# Selecting one of the crystals of space group P3m1 that contain oxygen by its minimum direct gap

Aim: to find which of 11 crystals of space group P3m1 that contain oxygen has a minimum direct gap of 0.87 eV, within 0.08 eV. The minimum direct gap is calculated with HSE03 in the unnamed plane-wave code, one candidate at a time. Geometries were taken from a prior relaxation with PBEsol.

For each candidate the mean atomic mass is known in advance. The table gives these values.

```
candidate   mean atomic mass (u)
Mg2Zn3CdO6                    38
MgZnGeO3                      35
MgZn7O8                       38
MgCd7O8                       59
MgZnCdO3                      42
Mg3Zn2GeO6                    31
Mg3Zn2CdO6                    34
ZnCdO2                        52
Mg3Zn2HgO6                    42
MgZnHgO3                      56
CaMgZnO3                      30
```

For crystals of space group P3m1 that contain oxygen, previous results show that the minimum direct gap is mostly smaller where the mean atomic mass is higher. The next candidate is chosen with this in mind.

Candidate 1: Mg3Zn2CdO6. Result: 2.06 eV. Since the value lies above the target, ZnCdO2 is chosen for its higher mean atomic mass of 52 u. Its result is 1.28 eV. The result exceeds the target. The next candidate therefore has a higher mean atomic mass: MgZnHgO3 (56 u), which gives 0.80 eV. The result matches the target of 0.87 eV, so this crystal is the one looked for, found after three runs.